## Setting the minimum direct gap of CdSe (wurtzite) through the thickness of a film with (10-10) faces

At which thickness of a film with (10-10) faces does the minimum direct gap of CdSe (wurtzite) reach 1.37 eV, within 0.04 eV? PBEsol calculations in GPAW with local orbitals answer this. Calculations are available only at the following settings: 3.7, 7.4, 11.2 and 14.9 Å.

A first run is made at 11.2 Å. It gives 1.18 eV. This is too low, and one run does not show which way to go. A second run at 3.7 Å gives 1.92 eV.

Between 3.7 Å and 11.2 Å the target is crossed, so 7.4 Å is tried next, with a result of 1.38 eV. The target of 1.37 eV is thus met within the tolerance, and the search stops here.